Among 10 crystals of space group P-1, we look for a bulk modulus of 36.1 GPa, within 5.0 GPa. Calculations with MACE-MPA-0+D3(BJ) in MACE test the candidates one after another. From earlier calculations, we already have the formation energy for each candidate:

| candidate | formation energy (eV/atom) |
|---|---|
| In2Ge4O11 | −1.6758 |
| Na2CaZrO4 | −2.8595 |
| ZrTiCl8 | −1.8843 |
| Ba2Sr2Zr3HfO12 | −3.5054 |
| Sb4Te3Se3 | −0.2050 |
| In2SeS | −0.5538 |
| NaLiY2S4 | −1.9771 |
| Sn3Se2S4 | −0.5085 |
| HfSi2GeO8 | −2.7838 |
| La4Sc3InO12 | −3.5352 |

For crystals of space group P-1, earlier results help. When the formation energy is higher, the bulk modulus is mostly lower. The choice follows this trend.

1. First up: NaLiY2S4, with a bulk modulus of 53.6 GPa.
2. Too high. We move to a higher formation energy and pick In2Ge4O11 (−1.6758 eV/atom). The result is 42.3 GPa.
3. Above target, so the search turns to a higher formation energy. In2SeS has −0.5538 eV/atom and gives 42.8 GPa.
4. For In2SeS, the value went the wrong way. So formation energy alone does not decide the result. We continue. To lower the result, a candidate with a higher formation energy is selected: Sn3Se2S4 (−0.5085 eV/atom), giving 37.9 GPa.

It meets the tolerance. This crystal is the answer, found after four runs.